At which pressure does the volume per atom of Hf3Si3N8 (Imm2) come to 10.76 Å³, to within 0.03 Å³? Calculations with r2SCAN in VASP are used to find out. Permitted settings for the runs: 0, 4, 8 and 16 GPa.

A first calculation at 0 GPa yields 11.11 Å³.

The last value is too high. Because pressure lowers the volume per atom, the search moves to 8 GPa. The result there is 10.74 Å³. The deviation from the target is within the tolerance, which ends the search.